Finding the biaxial strain in the (111) plane at which CuI (zinc blende) reaches a given mean nearest-neighbour distance

Consider CuI (zinc blende). Calculations with PET-MAD-S 1.6 in UPET 0.3.1 are used to find the biaxial strain in the (111) plane at which its mean nearest-neighbour distance equals 2.591 Å, to within 0.002 Å. We are restricted to the settings -2, -1, 0, +1 and +2 %, and no other runs can be performed.

We begin at 0 % and obtain 2.603 Å.

At this stage the value is too high. It is known that stretching a crystal usually moves its atoms apart, and so the setting -1 % should bring the value closer to the target. The run gives 2.592 Å. The result is within the tolerance of the target, so we stop here, having made two runs.